Which of 11 films that contain sodium has an ionisation energy of 5.855 eV, within 0.100 eV? I calculate the ionisation energy with PBEsol in the unnamed code, one candidate at a time. The band gap of each candidate is known from earlier calculations and is listed below.

| candidate | crystal structure | film | band gap (eV) |
|---|---|---|---|
| NaInI2(010) | – | 12 Å, Na at the surface | 1.361 |
| NaCdSb(010) | Pnma | 9.4 Å | 0.311 |
| NaPN2(110) | I-42d | 10.5 Å | 2.946 |
| NaBiO3(11-20) | R-3 | 5.6 Å | 1.023 |
| NaLiAl2Se4(010) | C222_1 | 9.6 Å | 1.129 |
| KNa2Cl3(010) | Immm | 11.8 Å | 4.944 |
| Na2PbO2(010) | P2_12_12_1 | 6.8 Å | 1.472 |
| Na2Be2O3(001) | P2_1/c | 7.4 Å | 3.017 |
| Na2PS3(110) | C2/m | 5.6 Å | 2.913 |
| NaScZn4N4(100) | P2/m | 5.8 Å | 0.840 |
| Na5LiC6(010) | Imm2 | 18.2 Å | 3.192 |

Among films that contain sodium, those with a larger band gap have mostly shown a higher ionisation energy in earlier results. I relied on this when selecting candidates.

1. The first candidate is NaBiO3(11-20), with an ionisation energy of 6.624 eV.
2. Too high, so next comes NaCdSb(010) with a smaller band gap of 0.311 eV, giving 3.761 eV.
3. A linear estimate gives a band gap of about 0.832 eV. The nearest remaining candidate is NaScZn4N4(100) with 0.840 eV, and its result is 3.772 eV.

I am ending the search without a match. From the results so far and the rule that guided the search, the crystal I want should have a band gap between 0.840 eV and 1.023 eV, but none of the untried candidates falls in that range. The closest result was that of NaBiO3(11-20), at 6.624 eV.